Out of 8 crystals that contain iron, we wanted the one whose density is 8.0 g/cm³, give or take 0.2 g/cm³. Each candidate was calculated in turn with MACE-MPA-0, using MACE 0.3.16.

What we did know from the start is the mean atomic mass of each crystal:

| candidate | mean atomic mass (u) |
|---|---|
| Fe4Co (I4/m) | 56.46 |
| AlFeCo2 (Heusler) | 50.17 |
| Fe3Co2NiSn6 (Cmmm) | 88.03 |
| YFeNi4Se8 (F-43m) | 72.24 |
| FeCoNi2 (Heusler) | 58.04 |
| TiFeO3 (R3c) | 30.34 |
| FeCo2Ni4Pt (P4mm) | 75.45 |
| MgFe4NiO8 (R3m) | 31.03 |

Among crystals that contain iron, a higher mean atomic mass has mostly gone with a higher density in earlier results. I used that to guide the choice.

Starting with Fe3Co2NiSn6, the calculated density is 8.4 g/cm³.

This is more than the target, which points toward a lower mean atomic mass. FeCo2Ni4Pt, with 75.45 u, gives 10.7 g/cm³.

This time the rule of thumb failed: FeCo2Ni4Pt ended up further from the target. Clearly there is more to it than the mean atomic mass, but the search continues. A lower mean atomic mass is sought in the next candidate because the last result lies above the target. This leads to AlFeCo2, with 50.17 u, which gives 7.1 g/cm³.

Drawing a straight line through the last two points, the target should lie near a mean atomic mass of 56.49 u. The closest remaining candidate is Fe4Co at 56.46 u, which gives 8.0 g/cm³.

This is close enough to the target of 8.0 g/cm³, so the search ends here, after four runs.